# Identifying a crystal among crystals of space group Amm2 with a required density of states at the Fermi level

Among 8 crystals of space group Amm2, a crystal with a density of states at the Fermi level of 0.965 states/eV per atom, within 0.020 states/eV per atom, is sought. The candidates are calculated individually with PBE in SIESTA. Earlier calculations provide the volume per atom for every candidate, as given in the following table.

| candidate | volume per atom (Å³) |
|---|---|
| Hf3Ti3Al2Au | 19.099 |
| Hf3Ti3Al2Pt | 18.846 |
| Hf3Ti3Al2Ni | 18.143 |
| Au4SnPbP4 | 21.480 |
| Au4GePbP4 | 21.084 |
| TiTaGe2 | 16.859 |
| Au4SiPbP4 | 20.988 |
| TiNbGe2 | 16.948 |

Earlier results for crystals of space group Amm2 show that those with a larger volume per atom mostly have a lower density of states at the Fermi level. This relation guides the choice of the next candidate.

Calculation begins with Hf3Ti3Al2Au, which gives 0.895 states/eV per atom. The value lies below the target. Moving to a smaller volume per atom, the next choice is Hf3Ti3Al2Pt (volume per atom: 18.846 Å³), with the result 0.953 states/eV per atom. With this result inside the tolerance, the crystal is identified and the search stops.